Finding the shear strain between [001] and [100] that gives AlGa2P3 (Imm2) its target band gap

The question for AlGa2P3 (Imm2) is at which shear strain between [001] and [100] its band gap reaches 1.16 eV, within 0.03 eV. We answer it with LDA calculations in SIESTA. Keep in mind that the calculations can only be done at 0, +2.25, +4.5 and +6.75 %.

First up is +2.25 %, giving 1.35 eV. Since the result is too high and a single run gives no direction, we add a run at +6.75 %, which gives 0.97 eV. From the last two runs, a linear estimate lands at about +4.5 %. The closest setting we can use is +4.5 %. Result: 1.17 eV. Good enough: it is inside the tolerance band around 1.16 eV, so no further runs are needed.